### Which of the crystals of space group Pmn2_1 has the wanted shear modulus

Among 13 crystals of space group Pmn2_1, I searched for one with a shear modulus of 46.1 GPa, to within 3.0 GPa, calculating candidates one by one with MACE-MPA-0 in MACE. The volume per atom of each candidate is known from earlier calculations:

```
candidate   volume per atom (Å³)
Al2PCl                      27.3
CdBi2O6                     14.9
FeCoAs2                     13.4
Ga2PN                       16.0
InNi2Sb                     16.8
FeSeS                       14.8
HfPtSi2                     15.5
MnCoSeC                     12.3
HfNiGe2                     16.2
Ga6BiSbAs4                  26.2
TiPtSi2                     14.3
ZrPtSi2                     15.7
NiIrGe2                     14.9
```

For crystals of space group Pmn2_1, earlier results suggest that the shear modulus is mostly lower when the volume per atom is larger. I pick the next candidate with this in mind.

My first calculation is for FeSeS. The result is 94.3 GPa. That is too high, so I take a crystal with a larger volume per atom: Ga6BiSbAs4, with 26.2 Å³. It gives 24.7 GPa. The value falls short, so the next candidate is InNi2Sb, with the smaller volume per atom of 16.8 Å³. I get 26.8 GPa. That is too low, so I take a crystal with a smaller volume per atom: CdBi2O6, with 14.9 Å³. It gives 45.6 GPa. This is the crystal I was looking for.